### Finding the strain along [001] under uniaxial stress at which Na5LiSe6 (P-62m) reaches a target mean nearest-neighbour distance

The question is which strain along [001] under uniaxial stress gives Na5LiSe6 (P-62m) a mean nearest-neighbour distance of 2.688 Å, with a tolerance of 0.001 Å. PET-MAD-S 1.6 calculations in UPET 0.3.1 settle it. Only the settings -1.6, -0.8, 0, +0.8 and +1.6 % are available for calculation, and no values in between can be run.

The first run, at -0.8 %, gives 2.692 Å.

It is known that stretching a crystal usually moves its atoms apart. Because the current value is too high, the next run used -1.6 % and obtained 2.688 Å.

This is within the tolerance. The search is complete after two runs.